Which of 14 films that contain aluminium has a surface energy of 0.69 J/m², within 0.06 J/m²? To answer this, the surface energy was calculated for one candidate at a time with MACE-MPA-0+D3(BJ) in MACE. From earlier calculations, the mean nearest-neighbour distance is already known for every candidate. These values are collected below.

| candidate | crystal structure | film | mean nearest-neighbour distance (Å) |
|---|---|---|---|
| AlInO3(10-10) | P6_3/mmc | 8.5 Å | 1.914 |
| GaAlAs2(11-20) | P3m1 | 4.0 Å | 2.433 |
| Al2O3(001) | C2/m | 16.4 Å | 1.778 |
| Al2Ga3Sb5(100) | I-4m2 | 8.8 Å | 2.642 |
| Al2Ga3As5(11-20) | R3m | 8.1 Å | 2.442 |
| Al3In3Sb2AsP3(10-10) | P31m | 6.3 Å | 2.464 |
| Al2In2PN3(010) | Cm | 7.0 Å | 1.968 |
| Ga3AlN4(010) | Cm | 6.3 Å | 1.868 |
| Al2Ga2SiO8(001) | C2/m | 22.5 Å | 1.811 |
| Hf2AlPt2Sb(110) | I-42d | 8.8 Å | 2.630 |
| Al2GaAsP2(11-20) | P3m1 | 7.8 Å | 2.345 |
| MgAlInO4(11-20) | R3m | 6.6 Å | 1.918 |
| AlGaInAs3(11-20) | P3m1 | 4.1 Å | 2.460 |
| ScAl3Ga2N6(010) | C2/m | 13.4 Å | 2.002 |

Earlier results for films that contain aluminium show that those with a larger mean nearest-neighbour distance mostly have a lower surface energy. This trend guided the choice of candidates. The search opens with Al3In3Sb2AsP3(10-10), whose surface energy comes out at 0.54 J/m². Since the value is below the target, the next choice is GaAlAs2(11-20), whose mean nearest-neighbour distance is smaller at 2.433 Å. The result is 0.79 J/m². Too high. A crystal with a larger mean nearest-neighbour distance is chosen, AlGaInAs3(11-20) (2.460 Å), and gives 0.70 J/m². This matches 0.69 J/m² within the tolerance, and the search ends with this crystal.